The question is which of 8 crystals of space group Fmmm that contain boron has a lattice parameter c of 7.63 Å, to within 0.03 Å. We answer it with PBE calculations in Quantum ESPRESSO, one candidate at a time. We list the known mean atomic mass of all candidates below.

| candidate | mean atomic mass (u) |
|---|---|
| FeNiB | 42 |
| FePtB | 87 |
| TaReB | 126 |
| FeCoB | 42 |
| FeMoB | 54 |
| NbReB | 97 |
| ReWB | 127 |
| TiReB | 82 |

Earlier results for crystals of space group Fmmm that contain boron show that those with a higher mean atomic mass mostly have a larger lattice parameter c, and this trend guides the choice among the candidates.

A first calculation for TaReB gives 7.95 Å. Being above the target, this points to a crystal with a lower mean atomic mass, and NbReB, at 97 u, yields 8.01 Å. For NbReB, the value departs from the target instead of approaching it, so mean atomic mass only partly guides the choice. We proceed with further candidates. Since the result is too high, the next candidate has a lower mean atomic mass. For FeMoB (54 u), we obtain 7.65 Å. This crystal therefore matches the target of 7.63 Å, and the search stops after three runs.